## Selecting one of the crystals of three elements by its formation energy

Goal: a formation energy of -0.675 eV/atom, within 0.070 eV/atom. Candidates: 9 crystals of three elements. Method: r2SCAN in GPAW 26.7.0, one candidate per run.

The table below gives the mean atomic mass of all candidates. These values are known beforehand.

```
candidate  structure  mean atomic mass (u)
NbVC            P3m1                 51.95
AgAuI2        I4/mcm                139.66
TaNbS5          I4mm                 62.02
HfNb2N3         C2/m                 67.72
GeSn3C2         P3m1                 75.46
Zn2CdPb        F-43m                112.59
CuAgI2        I4/mcm                106.30
CaV2O6          C2/m                 26.44
TiTaW6          Pmmm                166.48
```

Among crystals of three elements, earlier results link mean atomic mass and formation energy: those with a higher mean atomic mass mostly have a higher formation energy. This helps us pick.

For CaV2O6, the first candidate, the formation energy is -2.786 eV/atom. Since the result is too low, we choose a crystal with a higher mean atomic mass. This is Zn2CdPb, at 112.59 u. Its result is 0.287 eV/atom. A straight line through the last two results puts the target at a mean atomic mass of about 85.62 u. Of the remaining candidates, GeSn3C2 comes nearest (75.46 u). It gives 0.716 eV/atom. This is further from the target, not closer. So mean atomic mass does not explain everything. The search continues after GeSn3C2. Since the result is too high, we choose a crystal with a lower mean atomic mass. This is TaNbS5, at 62.02 u. Its result is -0.654 eV/atom. So the search ends with this crystal, close enough to -0.675 eV/atom.